Calculations with PBE in Quantum ESPRESSO were used to establish the strain along [110] under uniaxial stress at which LaTa2AgO7 (I-4m2) attained a uniaxial stress of 2.2 GPa, with a tolerance of 0.3 GPa. The grid of settings comprised -2, -1, +1 and +2 % only.

At -1 %, the initial calculation yielded -1.5 GPa. The value obtained so far was too low. Since more stretching needs more tensile stress, the next run used +2 %, which gave 3.1 GPa. A straight line through the last two runs reached the target at about +1.4 %. The nearest available setting was +1 %, which gave 1.5 GPa. Between +1 % and +2 %, two adjacent settings, the results enclosed the target of 2.2 GPa, but neither came within the tolerance. The closer of the two was +1 %, which gave 1.5 GPa. By linear interpolation, the target would be reached at about +1.4 %.